A worked example: pressure and the density of PtIrRuMo3 (Amm2)

Here we search for one setting. What pressure brings the density of PtIrRuMo3 (Amm2) to 14.64 g/cm³? We accept any result within 0.03 g/cm³. The runs use VASP with r2SCAN. Our choice is limited to 0, 4, 8, 12 and 16 GPa. Any other setting is outside what we can compute.

Our starting point is 0 GPa. There the value is 14.45 g/cm³. Physics tells us that pressure raises the density. The value is too low, so we step to 8 GPa. The result is 14.81 g/cm³. Draw a straight line through the last two runs. It reaches the target at about 4.2 GPa. The nearest available setting is 4 GPa. It gives 14.63 g/cm³. This is within the tolerance, and the search ends. In total we made three runs.